At which biaxial strain in the (001) plane does the density of TaCoW2 (F-43m) reach 16.372 g/cm³, within 0.009 g/cm³? We answer this with SevenNet-0 calculations in SevenNet 0.13.0. Only the settings 0, +1, +2 and +3 % are available for runs.

The first run, at 0 %, gives 16.483 g/cm³.

The value so far is too high. Since stretching a crystal usually lowers its density, the next run uses +2 %. It gives 16.367 g/cm³. This falls within the tolerance. The search is complete after two runs.